Finding the pressure that gives Ta3W2C5 (I4/mmm) the right lattice parameter a

This search looks for the pressure that brings the lattice parameter a of Ta3W2C5 (I4/mmm) to 3.098 Å, to within 0.001 Å, using PET-OMAD-S in UPET 0.3.1. Because runs can only be performed at 0, 2, 4 and 6 GPa, the question comes down to choosing among these settings.

A first calculation at 0 GPa yields 3.110 Å. It is known that pressure usually shortens the lattice parameters. Since the value found so far is too high, the search shifts accordingly to 4 GPa, where the result is 3.098 Å. That falls inside the tolerance, which brings the search to a close.